# A search over crystals of space group Imm2 for a chosen volume per atom

The task is to find, among 11 crystals of space group Imm2, a crystal whose volume per atom is 12.1 Å³ to within 0.6 Å³. Each candidate is calculated in turn with SevenNet-0, using SevenNet 0.13.0. We can use the mean atomic mass, which is already known for all candidates, and which the table below lists.

```
candidate   mean atomic mass (u)
TaNbN2                        75
ScTaNb2Mn2                    87
LiTiFeO4                      25
Al2In3As4P                    73
GaInCu2O4                     47
NaLaHf2O6                     61
ZrHfTi2O8                     41
ZnCd2TeSe2                    96
Mg2Zn3O5                      32
ZnSiO3                        28
Zn3CdO4                       47
```

Earlier results for crystals of space group Imm2 show that those with a higher mean atomic mass mostly have a larger volume per atom, and we use this to guide the choice of candidates.

Our first choice is NaLaHf2O6. Its volume per atom is 13.5 Å³.

The result lies above the target. Following the rule of thumb, we pick a crystal whose mean atomic mass is lower, namely GaInCu2O4 (47 u), and obtain 12.8 Å³.

From the last two results, a linear estimate gives a mean atomic mass of roughly 33 u. Among the candidates left, Mg2Zn3O5 is nearest with 32 u. The result is 12.4 Å³.

With this result the search is over, because this crystal is the one being sought.